Matching a desired lattice parameter a within a set of crystals with the half-Heusler structure

This section shows how to search a set of 10 crystals with the half-Heusler structure for a lattice parameter a of 6.6881 Å, within 0.0400 Å. The lattice parameter a of each candidate is calculated in turn with r2SCAN in GPAW.

The following table lists the known mean atomic mass of each crystal.

<table>
<tr><th>candidate</th><th>mean atomic mass (u)</th></tr>
<tr><td>NiCuPt</td><td>105.8</td></tr>
<tr><td>YPtSb</td><td>135.2</td></tr>
<tr><td>LiZnP</td><td>34.4</td></tr>
<tr><td>CdHF</td><td>44.1</td></tr>
<tr><td>YPtBi</td><td>164.3</td></tr>
<tr><td>TiCoBi</td><td>105.3</td></tr>
<tr><td>HgPtSi</td><td>141.3</td></tr>
<tr><td>TiCoSb</td><td>76.2</td></tr>
<tr><td>TiCoAs</td><td>60.6</td></tr>
<tr><td>TiOsTe</td><td>121.9</td></tr>
</table>

Within crystals with the half-Heusler structure, earlier results show that the lattice parameter a is mostly larger when the mean atomic mass is higher. This observation guides the choice that follows. A first calculation is made for TiOsTe. The result is 6.1229 Å. Since the value is too low, the next candidate should have a higher mean atomic mass. We take YPtBi (164.3 u) and find 6.7021 Å. Since the value lies within the tolerance, this is the crystal we set out to find. In total the search required two runs.